Calculations with SevenNet-l3i5+D3(BJ) in SevenNet were used to find the biaxial strain in the (001) plane that brought the mean nearest-neighbour distance of AlAgTe2 (I-42d) to 2.6710 Å, within 0.0005 Å. Settings available for the runs: 0, +0.75, +1.5 and +2.25 %. Nothing in between could be run.

The series began at 0 %, with a result of 2.6611 Å. Since the value was too low and stretching a crystal usually moves its atoms apart, the setting was moved to +0.75 %. That run gave 2.6642 Å. From a straight line through the last two points, the target lay at about +2.40 %. At +2.25 %, the nearest available setting, the result was 2.6709 Å. The search ended here, since the result was inside the tolerance. Total: three runs.